The question: at which share of Al replaced by Ga does the longitudinal speed of sound of AlCdAsSe (R3m) reach 4.36 km/s, within 0.02 km/s? Calculations with PBEsol in VASP answer it. Runs are available only at 0, 33.3, 66.7 and 100 %.

We begin at 100 %. The result is 4.14 km/s.

The search starts at the edge of the range of settings. That first value is already too low. So every remaining candidate lies on one side. Next comes 33.3 %. The result is 4.35 km/s. This meets the target within the tolerance. The search took two runs.